The 13 crystals that contain zinc are searched for a band gap of 0.95 eV, within 0.09 eV, by calculating one candidate at a time with PBEsol in SIESTA. Geometries come from a prior relaxation with PBE. The mean atomic mass of each candidate is already known:

| candidate | structure | mean atomic mass (u) |
|---|---|---|
| ZnCd5Se5S | Pm | 87.9 |
| LiZn | Cmmm | 36.2 |
| ZnHgS2 | P3m1 | 82.5 |
| Zn4SiGe3N8 | P1 | 38.7 |
| TiZn2AuPd4 | R-3m | 100.2 |
| CaZnCd2O4 | P3m1 | 49.3 |
| ZnNiSn8 | C222 | 107.4 |
| Zn4CdSe5 | I-4m2 | 76.9 |
| YZn4Au | P6/mmm | 91.2 |
| ZnGaHgAs2 | P2/m | 97.1 |
| Mg8ZnCdO10 | C2/m | 26.6 |
| Zn3Sn2PbAs6 | P-4m2 | 90.9 |
| Mg5ZnSe5S | Pm | 51.2 |

In earlier results for crystals that contain zinc, the band gap is mostly smaller where the mean atomic mass is higher. Candidates are chosen accordingly.

1. The first candidate is ZnNiSn8, with a band gap of 0.00 eV.
2. This is too low, so a crystal with a lower mean atomic mass comes next: Zn4CdSe5, with 76.9 u. It gives 0.99 eV.

The result is within the tolerance, and this crystal is the one sought.